The strain along [001] under uniaxial stress giving a band gap of 1.546 eV ± 0.010 eV for Ba2TiSnO6 (P4/mmm) is sought. Runs are made with optB88-vdW in VASP. Prior to these calculations, all structures had been relaxed with PBE. Only the settings 0, +0.75, +1.5 and +2.25 % are available for calculation.

A first run at 0 % gives 1.741 eV. With the first value too high and the first setting already at the edge of the range, all remaining candidates lie on one side. The run at +1.5 % followed, giving 1.607 eV.

A straight line through the last two runs reaches the target at about +2.18 %. The nearest available setting, +2.25 %, gives 1.541 eV. This is within the tolerance, and the search ends.